Using LDA in GPAW, I searched for the number of layers that brings the minimum direct gap of ZrS2 (CdI2 type) to 1.41 eV, within 0.01 eV. I took the crystal structures as relaxed with PBE+D3(BJ) and did not relax them again. Runs can be done at 1, 2, 3 and 5 layers and at no other setting.

My first run was at 5 layers. It gave 1.31 eV. My first run used a setting at one end of the available range, and its value was already too low. That left only the settings on one side, so I ran 3 layers next, which gave 1.39 eV. The value moved the right way, not far enough. At 2 layers, further on, I got 1.41 eV. Since this lies within the tolerance, no further runs were needed. The search took three runs in total.